For Ti4HgPbC2 (P-6m2), the biaxial strain in the (11-20) plane is sought at which the volume per atom comes to 15.52 Å³ (within 0.02 Å³). The runs use MACE-MPA-0 in MACE 0.3.16. The accessible settings are limited to -1, -0.5, 0, +0.5 and +1 %.

The first run, at 0 %, gives 15.36 Å³.

+1 % is chosen next, because the value is too low and stretching a crystal usually gives it more volume. It gives 15.56 Å³.

The runs at 0 % and +1 % bracket the target. A run at +0.5 %, between them, gives 15.46 Å³.

The target 15.52 Å³ lies between the results of the neighbouring settings +0.5 % and +1 %, yet both miss the tolerance. Closest: +1 %, giving 15.56 Å³. Linear interpolation puts the target at about +0.80 %.